The search concerned Fe3RuSi4 (R3): at which biaxial strain in the (0001) plane would its volume per atom be 11.536 Å³, within 0.020 Å³? It was carried out with PET-OMat-S in UPET 0.3.1. Only the settings -1, -0.5, 0, +0.5 and +1 % were open to calculation.

The value obtained in the first run, at 0 %, was 11.617 Å³. The current result was too high. As stretching a crystal usually gives it more volume, the setting was moved to -1 %, where the value came out at 11.459 Å³.

By a linear estimate through the last two points, the target lay at about -0.51 %. At -0.5 %, the nearest setting that could be used, the result was 11.537 Å³. With this value inside the tolerance, the search was complete after three runs.